The strain normal to the plane of W2TeSe3 (P3m1) is to be brought to -0.685 %, within 0.100 %, by a suitable choice of biaxial strain in the (0001) plane. The calculations use optB88-vdW in CP2K. Runs are possible at -3, -1.5, +1.5 and +3 %, and not at any setting in between.

The first run, at +3 %, gives -1.467 %.

Here the value is too low, and a crystal that is stretched in a plane usually gets thinner across it. This points to -1.5 % as the next setting, which yields 0.747 %.

Drawing a straight line through the two latest points puts the target at roughly +1.4 %. At +1.5 %, the nearest available setting, the result is -0.699 %.

This is within the tolerance of the target, so the search ends after three runs.

The runs described so far are gathered below, listed in the order in which they were performed.

| strain (%) | normal strain (%) |
|---|---|
| 3 | -1.467 |
| -1.5 | 0.747 |
| 1.5 | -0.699 |